Among 12 crystals that contain tellurium, a crystal with a band gap of 2.738 eV within 0.090 eV is sought. The candidates are calculated one after another with HSE06@PBE in GPAW. The geometries used here had been obtained beforehand by relaxation with PBEsol. For all candidates the mean atomic mass is available beforehand, as given below.

| candidate | mean atomic mass (u) |
|---|---|
| Zn3TeSe2 (I-4m2) | 80 |
| Na5Li3Te4 (P-43m) | 54 |
| Mg4TeSe2S (Pm) | 52 |
| Cd3Te2S (P3m1) | 104 |
| Zn6TeSeS4 (P3m1) | 61 |
| Zn2Cd2TeSeS2 (P-42_1m) | 78 |
| Mg6Te3Se2S (Pm) | 60 |
| LuTlTe2 (I4/mcm) | 159 |
| NaGaTe2 (I4/mcm) | 87 |
| RbGa4Tl3Te4Se4 (C222) | 113 |
| K3NaTe2O6 (P-3) | 41 |
| NaAsTeSe (P3m1) | 76 |

Among crystals that contain tellurium, a higher mean atomic mass has been found in earlier results to go mostly with a smaller band gap, and the selection was guided accordingly. The search is begun with NaAsTeSe, giving 0.860 eV. This result is too low, so a crystal with a lower mean atomic mass is taken next: K3NaTe2O6, with a mean atomic mass of 41 u. It gives 4.761 eV. A straight-line estimate through the latest two results gives a mean atomic mass of about 59 u. Of the candidates not yet calculated, Mg6Te3Se2S lies nearest, at 60 u, and yields 2.724 eV. This crystal meets the target within the tolerance and is thus the one being looked for.